Which of 10 crystals of the WC type has a density of states near the Fermi level of 0.5 states/eV per atom, within 0.1 states/eV per atom? We calculated the density of states near the Fermi level with PW91 in SIESTA 5.4.2, one candidate at a time. These calculations were performed on structures relaxed earlier with PBEsol. The candidates and their previously known mean atomic mass are as follows.

| candidate | mean atomic mass (u) |
|---|---|
| NbN | 53.5 |
| ZnPt | 130.2 |
| ZrHf | 134.9 |
| WN | 98.9 |
| HfV | 114.7 |
| HfMo | 137.2 |
| HfCr | 115.2 |
| SiC | 20.0 |
| IrRu | 146.6 |
| TaN | 97.5 |

For crystals of the WC type, earlier results indicate that the density of states near the Fermi level is mostly higher where the mean atomic mass is higher. The search made use of this relation.

1. The search started with ZrHf, whose density of states near the Fermi level comes out as 0.9 states/eV per atom.
2. As the result exceeds the target, we turned to a crystal with a lower mean atomic mass, namely TaN (97.5 u), which yields 0.0 states/eV per atom.
3. Linear estimation from the two most recent results points to a mean atomic mass of about 118.3 u. Among the remaining crystals, HfCr, with 115.2 u, is closest and gave 0.9 states/eV per atom.
4. Fitting a straight line to the last two points, the target corresponds to a mean atomic mass near 107.3 u. HfV, at 114.7 u, is the nearest candidate left and yields 1.3 states/eV per atom.
5. The outcome for HfV does not follow the rule of thumb, suggesting that the mean atomic mass accounts for only part of the variation. With the value above the target, the search moved to WN, a crystal with a lower mean atomic mass (98.9 u), which gives 0.5 states/eV per atom.

As this value matches the target within the tolerance, the search ends with this crystal, after five runs in total.